Goal: find the shear strain between [010] and [100] that gives Ti2NbN3 (C2/m) a mean nearest-neighbour distance of 2.084 Å, to within 0.001 Å. Method: LDA in the unnamed code. The available settings are 0, +1.2, +2.4 and +3.6 %. No other values can be run.

The first run is at 0 %. It gives 2.096 Å. The first run used the setting at one end of the range, and its value came out too high. Only settings on one side remain, so +1.2 % is next. It gives 2.093 Å. Not far enough yet. The next run goes on to +2.4 %. It gives 2.089 Å. From the last two runs, a linear estimate gives about +3.9 %. The closest setting we can use is +3.6 %. This gives 2.084 Å. The tolerance is met, and no further run is needed.

The table lists all runs described above, in the order they were made.

```
strain (%)  mean nearest-neighbour distance (Å)
0                                         2.096
1.2                                       2.093
2.4                                       2.089
3.6                                       2.084
```